## Picking out a crystal of wanted maximum gap near the Fermi level from point defects in crystals that contain tin

Using the unnamed code with r2SCAN, we calculate the maximum gap near the Fermi level of 12 point defects in crystals that contain tin one at a time, until one reaches 1.25 eV within 0.10 eV. Below, each candidate is listed with its distance to the site's neighbours from earlier calculations.

```
candidate,crystal structure,defect,mean distance to neighbours (Å)
GeSn4Te5,I4,"Pb-doped, cell of 40 atoms",3.193
CaSnO3,R-3,25% Ga,2.026
Si4SnC5,I-4m2,"Sb-doped, cell of 50 atoms",2.093
SrSnO3,Imma,16.7% S,2.481
NaSnP,P6_3mc,"Bi-doped, cell of 24 atoms",2.677
BeSnAs2,I-42d,10% In,2.621
SnS2,Fd-3m,6.25% Cu,2.411
ZnSnP2,I-42d,"N-doped, cell of 32 atoms",2.138
ZnIn2SnAs4,I-42m,"P-doped, cell of 32 atoms",2.526
SiSn6O8,F-43m,"Bi-doped, cell of 30 atoms",2.169
SnPb3O6,R-3,"Bi-doped, cell of 40 atoms",2.139
Sr2SnO4,Cmce,"In-doped, cell of 28 atoms",2.118
```

Among point defects in crystals that contain tin, a larger distance to the site's neighbours has mostly gone with a smaller maximum gap near the Fermi level in earlier results, and the search uses this as a guide.

For Bi-doped SiSn6O8, the first candidate, the result is 0.41 eV. With the result too low, we turn to CaSnO3 with 25% Ga, which has a smaller distance to the site's neighbours (2.026 Å). Result: 3.83 eV. A straight line through the last two results puts the target at a distance to the site's neighbours of about 2.134 Å. Of the candidates left, N-doped ZnSnP2 comes nearest with 2.138 Å, and it gives 0.69 eV. A linear estimate based on the last two results gives a distance to the site's neighbours of about 2.118 Å. Of the remaining crystals, In-doped Sr2SnO4 is closest at 2.118 Å, and its result is 3.53 eV. In short, no crystal was found for the target of 1.25 eV after four runs. Judging by the results and the search rule, the distance to the site's neighbours should lie between 2.118 Å and 2.138 Å, and no candidate left untried lies there. The closest so far is N-doped ZnSnP2's 0.69 eV.